For PbTe (rock salt), the biaxial strain in the (001) plane giving a volume per atom of 36.4 Å³, within 0.1 Å³, was sought. The runs used PET-OMat-S in UPET 0.3.1. Runs were available for 0, +0.5, +1 and +1.5 %, and only for these.

At 0 %, the starting point, the result was 35.5 Å³. It is known that stretching a crystal usually gives it more volume. With the value too low, +1 % was chosen next and gave 36.1 Å³. From the last two runs, a linear estimate placed the target near +1.50 %. Since +1.5 % was the closest available setting, it was used, giving 36.4 Å³. Since this met the target within the tolerance, the search was complete after three runs.